This page records a search among 11 crystals of space group P-6m2 that contain iodine for a formation energy of -0.695 eV/atom, within 0.030 eV/atom. Each candidate is calculated in turn with r2SCAN+rVV10 in the unnamed plane-wave code.

From earlier calculations, the following values of mean nearest-neighbour distance are available for the candidates:

| candidate | mean nearest-neighbour distance (Å) |
|---|---|
| YPbAsI2 | 3.0556 |
| PbBiAsI2 | 3.0741 |
| InPbAsI2 | 2.9648 |
| ScPbPI2 | 2.9440 |
| LaPbPI2 | 3.1005 |
| Ga2IN | 2.4091 |
| YPbPI2 | 3.0200 |
| ScPbAsI2 | 2.9762 |
| LuPbAsI2 | 3.0243 |
| Al2IN | 2.3986 |
| In2IN | 2.5740 |

Earlier results for crystals of space group P-6m2 that contain iodine show that those with a larger mean nearest-neighbour distance mostly have a lower formation energy. This was used to guide the choice of candidates. The first candidate is YPbPI2, for which -0.759 eV/atom is obtained. With the result below the target, InPbAsI2 is calculated next, as its mean nearest-neighbour distance of 2.9648 Å is smaller. This yields -0.463 eV/atom. With the result above the target, ScPbAsI2 is calculated next, as its mean nearest-neighbour distance of 2.9762 Å is larger. This yields -0.706 eV/atom. The target of -0.695 eV/atom is met within the tolerance, so this crystal is the one that was looked for.